The aim here is to find the share of Cd replaced by Be at which the Poisson's ratio of CdTe (zinc blende) reaches 0.2258, to within 0.0060. This was done with calculations using PBEsol in VASP 6.6.1. The calculations were limited to the settings 0, 25, 75 and 100 %. Any answer therefore refers to one of these values rather than to a point in between.

The first run, at 0 %, gives 0.3494. The first run used the setting at one end of the available range, and the value it gave was too high. This meant that only the settings on one side of it were left to try, so the next run used 75 %, which gave 0.2804. Since the last step did not go far enough, the next run was at 100 %, further on. The result is 0.2245. Since this is within the tolerance, the search stopped at this point, having taken three runs. Interpolation between the runs places exactly 0.2258 at about 99.4 %.